Pd (fcc): the volume per atom as a function of the pressure

At which pressure does the volume per atom of Pd (fcc) reach 14.02 Å³, within 0.08 Å³? Calculations with PBEsol in the unnamed plane-wave code are used to find out. Calculations are available only at -2, -1, 0, 0.9, 2.1, 4.5, 9, 15, 22.5 and 30 GPa.

Run one is made at 15 GPa and gives 13.68 Å³.

The value so far is too low. Since pressure lowers the volume per atom, the next setting is 9 GPa. It gives 13.99 Å³.

This meets the tolerance. The search is complete.